**Finding the pressure that gives YIn3 (Cu3Au type) a target lattice parameter a**

At what pressure does the lattice parameter a of YIn3 (Cu3Au type) come to 4.513 Å, within 0.008 Å? To find out, we ran PBE calculations in VASP at several settings. Because runs can only be done at 0, 2, 4, 6 and 8 GPa, the question has to be settled at one of these settings.

At 8 GPa, the first calculation yields 4.482 Å.
Our current value is too low. Physics points the way here: pressure usually shortens the lattice parameters. Following that, we moved to 6 GPa and obtained 4.517 Å.
That is close enough to the target of 4.513 Å, and no further runs are needed.